We want to find the share of S replaced by Se at which ZnS (wurtzite) has a band gap of 1.40 eV, to within 0.04 eV. The calculations are done with PBEsol in VASP. For this question, only the settings 0, 16.7, 50, 83.3 and 100 % are open to us in the runs.

The first run, at 50 %, gives 1.67 eV. The value is above the target. A single run does not show the direction, so we try 0 % next and obtain 2.15 eV. Drawing a straight line through the last two results, we expect the target near 78 %. The closest setting we can use is 83.3 %. It gives 1.39 eV. With this, the target of 1.40 eV is met within the tolerance, and the search stops.